# A target degree of spin polarisation near the Fermi level among crystals of space group R3m

We look among 9 crystals of space group R3m for one whose degree of spin polarisation near the Fermi level is 47.8 %, to within 2.0 %. Each candidate is calculated separately with AM05 in SIESTA 5.4.2. The crystal structures were relaxed beforehand with PBE, a different method from the one used here.

The mean atomic mass is known for all candidates. Here it is:

```
candidate,mean atomic mass (u)
K2MoBr3Cl3,57.8
CrMoCN,43.5
CrRuCN,44.8
CrWCN,65.5
Al2CoCu,44.1
VCrCN,32.2
Na2MoBr3Cl3,54.2
MnBiO3,62.4
Cs2MoBr3Cl3,78.6
```

For crystals of space group R3m, earlier results point one way: a higher mean atomic mass mostly comes with a higher degree of spin polarisation near the Fermi level. The choice of candidate follows this.

1. We start with VCrCN, which gives 44.2 %.
2. Too low, so we go to a higher mean atomic mass: Al2CoCu (44.1 u), which gives 48.1 %.

So this is the crystal we were looking for.